Finding the strain along [001] under uniaxial stress that gives CuAgO (Cmme) a chosen volume per atom

For CuAgO (Cmme), the question is which strain along [001] under uniaxial stress gives a volume per atom of 14.718 Å³ within 0.007 Å³. It is answered with PBEsol calculations, run in GPAW 26.7.0. Calculations can be run only at the settings -1, 0, +1 and +2 %, so the answer has to be taken from among these values.

The search starts at 0 %, with a result of 14.621 Å³. It is known that stretching a crystal usually gives it more volume. As the value obtained so far is too low, the search moves to +2 %, and the result there is 14.719 Å³. Since this falls within the tolerance, the search is complete after two runs. By interpolation between the runs, the setting for exactly 14.718 Å³ is about +1.98 %.